Which of 14 films that contain indium has a surface energy of 0.351 J/m², within 0.040 J/m²? To find out, the surface energy was calculated for one candidate after another with PET-OMat-S in UPET 0.3.1.

The mean nearest-neighbour distance of each candidate is already known from earlier calculations and is listed in the table below.

```
candidate         crystal structure    film  mean nearest-neighbour distance (Å)
AlGaInN3(010)                    Cm   8.1 Å                               1.9197
Al2GaInP4(010)                   Cm   3.9 Å                               2.3376
GaInN2(100)                  Pmn2_1   5.1 Å                               1.9547
GaIn3N4(010)                     Cm   6.9 Å                               2.0221
AlGa3InP5(11-20)                R3m   7.8 Å                               2.3758
Ca2InN(001)                    Cmcm  12.5 Å                               2.5299
In3Sb2As(100)                 I-4m2   6.8 Å                               2.7794
GaInPt(110)            half-Heusler   8.8 Å                               2.6336
InAgAu3(11-20)                 P3m1   6.9 Å                               2.7885
Ba4In2Te2S5(100)             P4/mbm   8.5 Å                               2.7649
ScInN2(010)                  Pmc2_1  18.3 Å                               2.1074
ZnInNiSb(11-20)                P3m1   6.4 Å                               2.5541
Sc4InN5(001)                   I4/m   4.5 Å                               2.1745
Li3In2(10-11)                  R-3m  11.7 Å                               2.8579
```

Earlier results for films that contain indium show that those with a larger mean nearest-neighbour distance mostly have a lower surface energy, and this was used to guide the choice of candidates.

1. For the first candidate, Sc4InN5(001), the surface energy is 0.984 J/m².
2. The value is above the target, so the next candidate has a larger mean nearest-neighbour distance. This is Ba4In2Te2S5(100) (2.7649 Å), which gives 0.341 J/m².

This is close enough to 0.351 J/m² to meet the tolerance, so this crystal is the one that was wanted.